The question here is what thickness of a film with (11-20) faces brings the work function of TaNbN2 (P-6m2) to 4.239 eV, within 0.010 eV. Runs with LDA in VASP are used to find it. The settings covered by the runs are 4.4, 5.8, 7.3 and 8.8 Å. No other settings can be checked with this data.

Starting at 7.3 Å, the calculation gives 4.484 eV.

Too high so far. A second point is needed to find the direction, and the run at 8.8 Å gives 4.511 eV.

Since the result moved away from the target, a run is made at 4.4 Å instead. It gives 4.245 eV.

This meets the target of 4.239 eV within the tolerance. The search took three runs in total.